The question is at which pressure the band gap of La2TeS2 (I4/mmm) reaches 0.859 eV, within 0.010 eV. I answer it with PBE+D3 calculations in Quantum ESPRESSO 7.5. The set of settings I can compute is fixed to 0, 2, 4 and 6 GPa, and no other setting can be checked.

The first run, at 2 GPa, gives 1.037 eV.

This is too high. With only one run, I cannot tell which way to go, so I try 0 GPa next. It gives 1.132 eV.

I estimate the target at about 5.7 GPa with a straight line through the previous two runs. Running at 6 GPa, the nearest setting, I obtain 0.862 eV.

This is close enough to 0.859 eV, so no further run is needed.

The following table records each of the runs above, in the order in which they were made.

| pressure (GPa) | band gap (eV) |
|---|---|
| 2 | 1.037 |
| 0 | 1.132 |
| 6 | 0.862 |